Among 10 crystals of space group Pm, the question is which has a band gap of 1.913 eV, within 0.080 eV. To answer it, candidates are calculated in turn with HSEsol in VASP. Before these calculations, the structures had been relaxed with another method, r2SCAN.

The table below lists each candidate with its mean atomic mass, which is known in advance.

```
candidate   mean atomic mass (u)
Si7Pb                         50
Al6As5P                       47
Al5InAs5P                     55
Fe2Te3Se                      96
Al8SbAs7                      54
HfTiRu2N2                     76
ZrHf3Si3Ge                    98
AlIn5As5P                     84
ZrTa3Si3Ge                    99
ZnGa2SnN4                     47
```

Earlier data on crystals of space group Pm show a tendency that helps here. Those with a higher mean atomic mass mostly have a smaller band gap, and the next candidate is chosen accordingly. The first calculation, for ZrHf3Si3Ge, gives a band gap of 0.000 eV. Since the result lies below the target, we turn to a crystal with a lower mean atomic mass. This is Al6As5P, at 47 u, and it gives 1.945 eV. This is close enough to 1.913 eV, so this crystal is the answer to the search.